## Mean nearest-neighbour distance of Zr3HfSe8 (C2/m) tuned by shear strain between [100] and [010]

Calculations with PET-OMat-S in UPET were used to find the shear strain between [100] and [010] that brought the mean nearest-neighbour distance of Zr3HfSe8 (C2/m) to 2.681 Å, within 0.001 Å. We could run the calculations at 0, +1.8, +3.6 and +5.4 %, and at no other settings.

The series began at 0 %, with a result of 2.693 Å. The result of the first run, made at an end of the range of settings, was too high. That left only the settings on one side. +3.6 % was tried next and gave 2.686 Å. A linear estimate placed the target at about +6.2 %. The run was made at +5.4 % instead, as the nearest possible setting, and gave 2.681 Å. That met the target within the tolerance. The search was closed after three runs.